The question is which of 13 crystals of space group Cc has a minimum direct gap of 1.546 eV, within 0.100 eV. The minimum direct gap is calculated for one candidate at a time with PBEsol in GPAW.

Earlier calculations provide the mean nearest-neighbour distance for all candidates. The table gives them.

| candidate | mean nearest-neighbour distance (Å) |
|---|---|
| LiAgSe3C | 2.101 |
| AlInO3 | 1.834 |
| Al2Te3 | 2.596 |
| Si2PbN4 | 1.784 |
| BiSbSe3 | 2.712 |
| HfGeN2O | 1.838 |
| P2Te2O9 | 1.640 |
| AlAgSeS | 2.356 |
| Al2AsP | 2.394 |
| Zn4SiS6 | 2.238 |
| AlCuSeS | 2.303 |
| GeCO4 | 1.451 |
| AlAuSeS | 2.334 |

The choice of candidate follows a rule for crystals of space group Cc. In earlier results, a larger mean nearest-neighbour distance mostly came with a smaller minimum direct gap. Candidate one is AlAgSeS. The calculated value is 1.402 eV. The target is higher. Hence AlCuSeS is tried, whose mean nearest-neighbour distance is smaller at 2.303 Å. Its value is 1.296 eV. The calculation for AlCuSeS did not bring the target closer. Clearly the mean nearest-neighbour distance does not decide alone. The search continues. A result that is too low calls for a smaller mean nearest-neighbour distance. The candidate Zn4SiS6 has 2.238 Å. It yields 1.581 eV. The crystal matches the target within the tolerance. No further candidates are needed.